### Finding a target minimum direct gap among crystals of space group R3m that contain nitrogen

To find a crystal with a minimum direct gap of 1.2 eV, within 0.1 eV, candidates from a set of 13 crystals of space group R3m that contain nitrogen are calculated one by one. The calculations use PBE in VASP 6.6.1. The following table shows the mean atomic mass of all candidates, known in advance.

```
candidate,mean atomic mass (u)
ZrGe2N4,41.8
GaAlN2,31.2
Y3Sc3AlN7,37.6
Al4P3N,26.9
Sc3InBN5,33.1
TiGe2N4,35.6
NaCNO,16.3
HfGe2N4,54.3
ScB4N5,15.8
Sc4InN5,36.5
Y2Al2BN5,31.3
Sc4In3N7,44.5
Y2ScAlN4,38.2
```

Among crystals of space group R3m that contain nitrogen, earlier results suggest that the minimum direct gap mostly falls as the mean atomic mass rises. The search uses this to choose the next candidate.

First, Y2Al2BN5 is calculated. Its minimum direct gap is 1.7 eV.

To bring the result down, the search picks a crystal with a higher mean atomic mass: TiGe2N4 (35.6 u). It gives 1.4 eV.

Drawing a straight line through the last two points gives a mean atomic mass of roughly 38.5 u for the target, and the nearest remaining candidate, Y2ScAlN4 (38.2 u), yields 1.2 eV.

This crystal meets the target of 1.2 eV, which ends the search.